# Finding the share of Al replaced by In that gives a target lattice parameter a for AlN (zinc blende)

The aim is the share of Al replaced by In at which AlN (zinc blende) has a lattice parameter a of 4.690 Å (tolerance 0.030 Å). Runs were done with r2SCAN in VASP. Only 0, 25, 50, 75 and 100 % can be run, and nothing in between.

I began at 75 % and got 4.837 Å. Above the target, and one run cannot tell which way to move. At 25 %: 4.522 Å. The last two runs, joined by a straight line, reach the target at roughly 52 %. At 50 %, the nearest possible setting, the result is 4.678 Å. The target was 4.690 Å, and this result is within the tolerance, which ends the search.